# The density of YSb (rock salt) as a function of share of Y replaced by Sc

For YSb (rock salt) I wanted the share of Y replaced by Sc at which the density reaches 5.40 g/cm³, within 0.02 g/cm³. I searched for it with MACE-MPA-0 calculations in MACE 0.3.16. Runs can be done at 0, 33.3, 66.7 and 100 % and at no other setting.

The first run, at 33.3 %, gave 5.70 g/cm³. The result lies above the target, but one run says nothing about the direction, so I added a run at 100 %. That gave 5.41 g/cm³. Since this lies within the tolerance, no further runs were needed. The search took two runs in total.